Calculations with G0W0@PBEsol in VASP are used to identify which of 10 crystals that contain chlorine has a band gap of 8.05 eV, to within 0.20 eV. They are done one candidate at a time. All structures were first relaxed with PBE, and the calculations were then performed on them. The table below lists the candidates together with their mean atomic mass, which is already known.

```
candidate     structure  mean atomic mass (u)
LiCl           wurtzite                 21.20
RbClO3              R3m                 33.78
Cs2Sn2IBrCl4     P4/mmm                 85.18
CsKTeCl6          F-43m                 56.92
LaCl3            P6_3/m                 61.31
Cs2TeCl6          Fm-3m                 67.35
Na3LiCl4          P-43m                 27.21
Cs2SnCl6          Fm-3m                 66.36
YClO             P4/nmm                 46.79
Cs2Li2BrCl3       P-4m2                 58.24
```

Since earlier results for crystals that contain chlorine show that a higher mean atomic mass mostly comes with a smaller band gap, the candidates are chosen with this in mind.

The first candidate is CsKTeCl6, and its band gap comes out as 4.36 eV.

Too low. We move to a lower mean atomic mass and take LiCl, whose mean atomic mass is 21.20 u. The result is 8.62 eV.

From the last two results, a linear estimate places the target near a mean atomic mass of 25.98 u. Na3LiCl4, with 27.21 u, is the nearest candidate left and gives 7.96 eV.

This agrees with the target of 8.05 eV within the tolerance, which identifies the crystal sought after three runs.